### The biaxial strain in the (100) plane required for a target volume per atom in Ba2VFeO6 (Pmm2)

The aim was to find the biaxial strain in the (100) plane for which the volume per atom of Ba2VFeO6 (Pmm2) equals 11.79 Å³ within 0.03 Å³. All runs used PBEsol in the unnamed plane-wave code. Calculations are available only at the following settings: -4.5, -3, -1.5 and 0 %.

The search started at -4.5 % with a result of 11.55 Å³. It is known that stretching a crystal usually gives it more volume. As the value so far was too low, the search moved to -1.5 %, where the result was 12.00 Å³. A straight line through the last two runs reaches the target at about -2.9 %. The nearest available setting, -3 %, gives 11.77 Å³. With the target of 11.79 Å³ reproduced within the tolerance, the search is complete.